**Tuning the density of WSi2 (I4/mmm) by pressure**

Looking for the pressure that gives WSi2 (I4/mmm) a density of 10.38 g/cm³ (within 0.03 g/cm³). Using PBEsol in VASP 6.6.1. Settings are limited to 0, 4, 8, 12 and 16 GPa. Other values cannot be run.

Run 1, at 0 GPa, gives 9.93 g/cm³. 4 GPa is next, because pressure raises the density and the value so far is too low. It gives 10.10 g/cm³. By a straight line through the last two points, the target lies at about 10.6 GPa. The run at 12 GPa, the closest setting available, gives 10.40 g/cm³. This is within the tolerance of the target. The search ends.